# The volume per atom of Ni2SiO4 (spinel) as a function of biaxial strain in the (111) plane

The target is a volume per atom of 9.636 Å³ for Ni2SiO4 (spinel), within 0.030 Å³. We calculate with rigid-ion Morse in LAMMPS 22 Jul 2025 to locate the biaxial strain in the (111) plane that gives it. Runs are available at -2.4, -1.2, 0, +1.2 and +2.4 % and at no other setting.

At 0 %, the first calculation yields 9.465 Å³. The value so far is too low. Since stretching a crystal usually gives it more volume, the search moves to +2.4 %, which gives 9.766 Å³. A straight line through the last two runs reaches the target at about +1.4 %. The nearest available setting, +1.2 %, gives 9.616 Å³. This is within the tolerance, so the search ends.